Which of 12 crystals of three elements has a mean nearest-neighbour distance of 2.5936 Å, within 0.0300 Å? The mean nearest-neighbour distance is calculated for one candidate at a time with rev-vdW-DF2 in VASP. The following table gives the known mean atomic mass of every candidate.

| candidate | mean atomic mass (u) |
|---|---|
| In3Sb2N (Immm) | 100.33 |
| AlBSb2 (Pmma) | 70.33 |
| MnPtSn (P4_2/mmc) | 122.91 |
| ZnPtO2 (P4/nmm) | 73.11 |
| In4SnC2 (R3m) | 86.00 |
| Tl2SbCl (P-6m2) | 141.49 |
| B2SbN3 (P-3m1) | 30.90 |
| LaNi2As2 (I4/mmm) | 81.23 |
| VCrTe4 (P2/m) | 102.22 |
| SnPTe3 (C2/m) | 106.50 |
| SiPb5O8 (P-1) | 85.15 |
| SnTeSe (P2_1/m) | 108.43 |

Among crystals of three elements, a higher mean atomic mass has mostly gone with a larger mean nearest-neighbour distance in earlier results, and the choice is guided by this. For B2SbN3, the first candidate, the mean nearest-neighbour distance comes out at 1.7244 Å. The result falls short of the target. The next candidate is therefore In3Sb2N, whose mean atomic mass is higher at 100.33 u, and it yields 2.5857 Å. The target is met by In3Sb2N, at 2.5857 Å, after two runs.